For CoSbS (Pmn2_1), we searched for the pressure at which the lattice parameter c equals 5.726 Å to within 0.004 Å, using PBEsol as implemented in VASP. The setting can take only the values 0, 2.5, 5 and 7.5 GPa, and no other values were available for the calculations.

A first run at 0 GPa gives 5.754 Å. At this point the value is too high. It is known that pressure usually shortens the lattice parameters. Following this, we chose 2.5 GPa, which gives 5.724 Å. The result falls within the tolerance, which completes the search after two runs. An interpolation between the runs places the exact target of 5.726 Å at about 2.33 GPa.